The aim was to find which of 14 crystals of four elements had a mean nearest-neighbour distance of 2.7018 Å, within 0.0200 Å. The mean nearest-neighbour distance was calculated with PBEsol in VASP, one candidate at a time. For all candidates, the mean atomic mass had been known in advance:

| candidate | structure | mean atomic mass (u) |
|---|---|---|
| ErY3Ni4Sb4 | P-43m | 96 |
| TiTaCoRu | Pmmm | 97 |
| CaNdV2O5 | P4/mmm | 41 |
| Sr2MgWO6 | P4/mcc | 48 |
| Co3Si2SeS | R3m | 49 |
| LiBTeSe | Pmm2 | 56 |
| Al2In4SbN5 | Cm | 59 |
| YScGa2N4 | P3m1 | 41 |
| YAlGa2N4 | I-4m2 | 39 |
| Sr2VNiO6 | P4/mmm | 38 |
| LiPbBO4 | I-4 | 41 |
| Sc2B2SbP3 | Fmm2 | 41 |
| KLaCo2O6 | P4/mmm | 39 |
| Al4CoNi2Ir | Pmmm | 60 |

Among crystals of four elements, a higher mean atomic mass had mostly gone with a larger mean nearest-neighbour distance in earlier results, and the candidates were chosen accordingly.

1. The first candidate, CaNdV2O5, gave a mean nearest-neighbour distance of 2.0547 Å.
2. A result that low called for a higher mean atomic mass. The next candidate, ErY3Ni4Sb4, with a mean atomic mass of 96 u, gave 2.7146 Å.

After two runs, ErY3Ni4Sb4 was found to meet the target of 2.7018 Å, with 2.7146 Å.